Which of 12 crystals of space group Pnma has a mean nearest-neighbour distance of 1.7565 Å, within 0.0400 Å? The mean nearest-neighbour distance is calculated with r2SCAN+rVV10 in the unnamed plane-wave code for one candidate at a time. Each candidate's mean atomic mass is known in advance and appears in the following table.

| candidate | mean atomic mass (u) |
|---|---|
| Ga2Se3 | 75.3 |
| MoO3 | 36.0 |
| NiGe | 65.7 |
| CO2 | 14.7 |
| SnTeO4 | 51.7 |
| NiSi | 43.4 |
| SnO | 67.4 |
| NaMnPO4 | 24.7 |
| SnSe | 98.8 |
| AsPO4 | 28.3 |
| ZrRuP | 74.4 |
| In2Se3 | 93.3 |

Earlier results for crystals of space group Pnma show that those with a higher mean atomic mass mostly have a larger mean nearest-neighbour distance. This guides the choice of candidates.

The search starts with SnO, whose mean nearest-neighbour distance comes out as 2.1134 Å. The result lies above the target. The search therefore moves to NiSi, whose mean atomic mass is lower at 43.4 u, and obtains 2.2598 Å. The value for NiSi departs from the expected trend and moves away from the target. This shows that the mean atomic mass is not the sole influence. The search continues. To bring the value down, the next candidate is CO2, with a lower mean atomic mass of 14.7 u. Its result is 1.1609 Å. From a linear estimate, the target corresponds to a mean atomic mass of about 30.3 u. The search continues with AsPO4, whose mean atomic mass of 28.3 u is nearest, and obtains 1.5789 Å. A straight line through the previous two results reaches the target at a mean atomic mass of about 34.1 u. Calculating MoO3, the closest remaining candidate at 36.0 u, gives 1.7552 Å. This crystal fulfils the condition, which concludes the search.